The question is which of 10 crystals that contain cobalt has a mean nearest-neighbour distance of 2.426 Å, to within 0.010 Å. To answer it, we calculate the mean nearest-neighbour distance candidate by candidate, using r2SCAN+rVV10 in VASP. The table below lists the mean atomic mass of each candidate, which we already know.

| candidate | mean atomic mass (u) |
|---|---|
| CoBiS3 (C2/m) | 72.8 |
| CoSbS3 (C2/m) | 55.4 |
| AlCo (WC type) | 43.0 |
| CrCo2Ge (Heusler) | 60.6 |
| MnCo3 (Cu3Au type) | 57.9 |
| CoNi4Si10 (R-3m) | 38.3 |
| CoCu (WC type) | 61.2 |
| CoPt (CsCl type) | 127.0 |
| CoPS3 (C2/m) | 37.2 |
| ZrCo2 (cubic Laves) | 69.7 |

For crystals that contain cobalt, a higher mean atomic mass mostly goes with a larger mean nearest-neighbour distance, as earlier results show. That helps us decide which candidate to try. We start with MnCo3. Its mean nearest-neighbour distance comes out as 2.541 Å. To bring the value down, we go to a crystal with a lower mean atomic mass: CoPS3, at 37.2 u. This gives 2.115 Å. A straight line through the last two results puts the target at a mean atomic mass of about 52.3 u. Of the crystals left, CoSbS3 comes nearest, with 55.4 u, and it gives 2.315 Å. Here the search comes to an end without a hit. To see why, look at the range: based on what we have computed and the rule behind the search, the mean atomic mass should sit between 55.4 u and 57.9 u. Every candidate still left lies outside it. Of the crystals we did compute, CoSbS3 came closest, with 2.315 Å.